Which of 14 films that contain hafnium has a work function of 4.24 eV, within 0.05 eV? We calculate the work function one candidate at a time with r2SCAN in VASP. We already have the mean nearest-neighbour distance of every candidate from earlier calculations. The table shows them.

| candidate | crystal structure | film | mean nearest-neighbour distance (Å) |
|---|---|---|---|
| HfPdSi(001) | Pnma | 7.5 Å | 2.5552 |
| HfCoNiSi2(010) | C2/m | 5.5 Å | 2.3131 |
| HfTi4N5(010) | Immm | 4.3 Å | 2.0785 |
| HfNb2MoC4(010) | C2/m | 4.7 Å | 2.1272 |
| HfWO4(010) | Cmmm | 6.9 Å | 1.9561 |
| HfGe2(001) | Cmcm | 7.5 Å | 2.6151 |
| ZrHf2TiN4(010) | C2/m | 6.3 Å | 2.0758 |
| HfTiCrN3(010) | Imm2 | 4.3 Å | 2.0870 |
| Hf2Al3(100) | Fdd2 | 9.5 Å | 2.7099 |
| Zr2HfTi3N6(100) | C2/m | 4.7 Å | 2.0952 |
| Hf2SeN2(10-11) | P-3m1 | 5.6 Å | 2.1500 |
| HfReSi(10-10) | P-62m | 6.0 Å | 2.5461 |
| HfTaN2(11-20) | P-6m2 | 6.0 Å | 2.0869 |
| Hf4CN(010) | Cmmm | 3.8 Å | 2.2077 |

We use a trend from earlier results for films that contain hafnium: where the mean nearest-neighbour distance is larger, the work function is mostly larger. The first candidate is Hf4CN(010). Its work function comes out as 3.69 eV. Since the result is too low, the next candidate has a larger mean nearest-neighbour distance: HfReSi(10-10), at 2.5461 Å, giving 4.25 eV. That matches 4.24 eV. The search ends after two runs.